**Which of the sheets that contain bromine has the wanted in-plane Young's modulus**

Using r2SCAN in the unnamed code, we calculate the in-plane Young's modulus of 10 sheets that contain bromine one by one until a value of 57.9 N/m, within 2.0 N/m, is found. The following table gives the mean nearest-neighbour distance for each candidate. All values come from earlier calculations.

```
candidate,mean nearest-neighbour distance (Å)
Pb2BrN,2.4464
MnBr2,2.6949
Ge2BrN,2.1531
PbBr2,3.0566
CoBr2,2.5890
Cd2PbBr6,2.8318
NiBr2,2.5466
CdBr2,2.7936
CdPb2Br6,2.8626
Sn2BrN,2.3678
```

For sheets that contain bromine, earlier results indicate that the in-plane Young's modulus is mostly lower where the mean nearest-neighbour distance is larger. The choice of candidates follows this trend.

The search opens with NiBr2, which gives 50.3 N/m. We are below the target, so a crystal with a smaller mean nearest-neighbour distance comes next. For Sn2BrN, with 2.3678 Å, the value is 58.3 N/m. The result agrees with the target within the tolerance, so the search ends with this crystal.